Finding the pressure that gives Co (fcc) the wanted mean nearest-neighbour distance

Our question is this: which pressure brings the mean nearest-neighbour distance of Co (fcc) to 2.4233 Å, to within 0.0030 Å? To find out, we run calculations with PBE in VASP. We can only run the calculations at the following settings: 0, 5, 10 and 20 GPa. Values in between are not available.

We start at 0 GPa and get 2.4849 Å. So far the value is too high. Here some physics helps: pressure usually brings the atoms closer together. Following that, we try 10 GPa and get 2.4506 Å. The linear estimate from the last two runs is about 18.0 GPa. The closest setting we can use is 20 GPa, which gives 2.4221 Å. We have hit the target of 2.4233 Å closely enough, so no more runs are needed. In total the search took three runs.

Here are all the runs from this walkthrough, shown in the order we ran them.

```
pressure (GPa)  mean nearest-neighbour distance (Å)
0                                            2.4849
10                                           2.4506
20                                           2.4221
```